At what strain along [0001] under uniaxial stress does Si (R-3) reach a transverse strain of −0.14 %, within 0.02 %? To find out, I run calculations with PBE in VASP 6.6.1. The calculations can be set up at -1, -0.5, +0.5 and +1 %, and at no other settings.

I start at −0.5 %, which gives 0.09 %.
So far the result is too high. It is known that a crystal that is stretched in one direction usually shrinks across it. That points to +1 % as the next setting, and it gives −0.17 %.
The target lies between the results at −0.5 % and +1 %, so the next run is at +0.5 %, between them. It gives −0.09 %.
Result: no suitable setting. +0.5 % and +1 % are adjacent, and the target of −0.14 % falls between their values, though neither is within the tolerance. Of the two, +1 % is closer, giving −0.17 %. Linear interpolation suggests the target would be met at about +0.81 %.